The formation energy is to be calculated with PBE+U in VASP 6.6.1, one crystal at a time, until one of 13 crystals that contain tin is found with a value of −2.062 eV/atom, within 0.080 eV/atom. The mean atomic mass of each candidate is already known and is listed below.

| candidate | structure | mean atomic mass (u) |
|---|---|---|
| Fe4Sn2O9F2 | C2/m | 37.8 |
| V2MnSnO6 | P2_1/m | 37.2 |
| SrEu2Cd8Sn3 | Pnnm | 117.6 |
| RbCrSn3O8 | Cm | 47.8 |
| Gd4Mn3Ga8Sn8 | P4/mmm | 100.1 |
| EuAuSn2 | Cmcm | 146.6 |
| K2NiSn2O6 | C222_1 | 42.8 |
| FeWSn2O6 | C2/m | 57.3 |
| FeSnP2O8 | P2_1/m | 30.4 |
| GdMgSn | Pnma | 100.1 |
| EuNb3W3Sn5 | R-3m | 131.3 |
| NaMn2SnF9 | C2/c | 32.5 |
| NiSn2B2O6 | P2_1/c | 37.6 |

The choice of candidates is guided by a trend seen in earlier results for crystals that contain tin: where the mean atomic mass is higher, the formation energy is mostly higher as well. We start with Fe4Sn2O9F2. Its formation energy comes out as −1.887 eV/atom. The value is too high. We move to a lower mean atomic mass and take NaMn2SnF9 (32.5 u), which gives −2.779 eV/atom. The value is too low. We move to a higher mean atomic mass and take NiSn2B2O6 (37.6 u), which gives −2.034 eV/atom. This value satisfies the tolerance, and the search among the crystals stops with this one.